The aim is to find the biaxial strain in the (0001) plane at which the maximum zone-centre phonon frequency without LO shift of TaN (WC type) reaches 539.25 cm⁻¹, within 3.00 cm⁻¹. Calculations with SevenNet-0 in SevenNet 0.13.0 answer this. Only the settings -1.5, 0, +1.5 and +3 % are accessible in the calculations.

A first calculation is made at +3 %. It yields 487.03 cm⁻¹. The first run was made at an extreme setting. Its result was too low. This left only the settings on one side as candidates. The next choice was +1.5 %, which gave 511.88 cm⁻¹. A linear estimate from the last two results points to about −0.2 %. The run at 0 %, the closest available setting, gives 528.90 cm⁻¹. A straight line through the last two runs reaches the target at about −0.9 %. The nearest available setting is −1.5 %, which gives 539.26 cm⁻¹. The run at −1.5 % gives 539.26 cm⁻¹, which meets the target. In total, four runs were needed.

The complete set of runs is given below in the order of execution.

```
strain (%),"max. phonon at Γ, no LO shift (cm⁻¹)"
3,487.03
1.5,511.88
0,528.90
-1.5,539.26
```